This entry tracks a search for the pressure that brings the density of K2S (antifluorite) to 2.175 g/cm³, within 0.020 g/cm³, using PBE calculations in GPAW. Bear in mind that we can only look at 0, 2, 4, 6 and 8 GPa, since those are the settings for which runs can be done here.

A first calculation at 8 GPa yields 2.276 g/cm³. The value so far is too high. Since pressure raises the density, the next setting to try is 4 GPa, which gives 2.069 g/cm³.

From the last two runs, a linear estimate places the target at about 6.0 GPa. At 6 GPa, the closest available setting, the result is 2.179 g/cm³. This is within the tolerance of the target, so the search stops here after three runs.